Search among crystals of three elements by maximum zone-centre phonon frequency without LO shift

Among 11 crystals of three elements, a crystal with a maximum zone-centre phonon frequency without LO shift of 173 cm⁻¹ within 10 cm⁻¹ is sought. The maximum zone-centre phonon frequency without LO shift is calculated for one candidate at a time, with PET-OMat-S in UPET.

Values of mean nearest-neighbour distance from earlier calculations are available for all candidates. They are given below.

| candidate | structure | mean nearest-neighbour distance (Å) |
|---|---|---|
| Fe5SnN6 | C2/m | 2.0101 |
| ScOF | R-3m | 2.1779 |
| Y2Mg3In3 | P-6m2 | 3.0507 |
| HfTiSi4 | P2/c | 2.5689 |
| Ni2RuGe6 | P-3m1 | 2.4924 |
| InPt5Pb | P4/mmm | 2.8404 |
| Al2NiPt | Heusler | 2.5957 |
| BaZrNi10 | P6/mmm | 2.4810 |
| Ge2SnPb | P-4m2 | 2.7270 |
| CdCo3O4 | P-4m2 | 2.0303 |
| Nb6AlPt | P-4m2 | 2.6677 |

Among crystals of three elements, a larger mean nearest-neighbour distance has mostly gone with a lower maximum zone-centre phonon frequency without LO shift in earlier results. The choice of candidate is guided by this.

The maximum zone-centre phonon frequency without LO shift of Ni2RuGe6, taken first, comes out as 221 cm⁻¹. A larger mean nearest-neighbour distance is sought because the last value is too high. The candidate Al2NiPt (2.5957 Å) is taken and gives 305 cm⁻¹. The result for Al2NiPt moved away from the target, against the rule of thumb, so the mean nearest-neighbour distance is not all that counts. The search is continued. With the result too high, InPt5Pb is calculated next, as its mean nearest-neighbour distance of 2.8404 Å is larger. The value obtained is 171 cm⁻¹. This crystal is therefore the one sought, and the search ends after three runs.